**Searching crystals that contain sulfur for the desired effective electron mass**

The aim here is to find which of 14 crystals that contain sulfur has an effective electron mass of 0.268 mₑ within 0.030 mₑ, calculating the effective electron mass with PBE+D3(BJ) in the unnamed plane-wave code for one candidate at a time.

Previous calculations supply the minimum direct gap for all candidates, listed in the table that follows.

\begin{tabular}{lr}
\hline
candidate & minimum direct gap (eV) \\
\hline
HfPt3S8 (C2/m) & 0.943 \\
In2SeS (P-3m1) & 0.555 \\
Mo4Se3S5 (P3m1) & 0.789 \\
InS (P6\_3/mmc) & 0.779 \\
In3TeSeS (Cm) & 0.393 \\
Al4Se3S3 (P2/m) & 0.729 \\
ScNbS4 (I-4) & 1.983 \\
BiSbTe2S (R3m) & 0.527 \\
InS (C2/m) & 1.414 \\
GaInS2 (P-6m2) & 1.029 \\
Bi2TeSeS (R3m) & 0.811 \\
NbInS4 (I-4) & 1.230 \\
In8TeSe6S (R3m) & 0.338 \\
NbAsS4 (I-4) & 0.497 \\
\hline
\end{tabular}

For crystals that contain sulfur, previous results indicate that the effective electron mass is mostly larger when the minimum direct gap is larger, and the search made use of this. In3TeSeS is taken first, and its effective electron mass comes to 0.103 mₑ. Being too low, the result leads to In2SeS, a candidate with a larger minimum direct gap of 0.555 eV. Its calculation gives 0.102 mₑ. With In2SeS, the value moves away from the target rather than toward it, so the minimum direct gap cannot be the whole story. The search therefore continues. As the result falls short of the target, Al4Se3S3, with a larger minimum direct gap of 0.729 eV, is calculated next and gives 0.295 mₑ. The value is close enough to 0.268 mₑ to identify this crystal as the one sought, after three runs.